MnS (R-3m): maximum atomic spin moment against biaxial strain in the (0001) plane

This search varies the biaxial strain in the (0001) plane for MnS (R-3m). The target is a maximum atomic spin moment of 3.950 μB, give or take 0.005 μB. The calculations use PBEsol in Quantum ESPRESSO 7.5. We can run at -3.6, -2.4, -1.2 and 0 %. No other settings are possible.

The search begins with a run at 0 %, which gives 3.978 μB.
The first run at an extreme setting gave a value that was too high. This leaves settings on one side only. We therefore try −1.2 %. The result is 3.951 μB.
The result lies within the tolerance. No further runs are needed.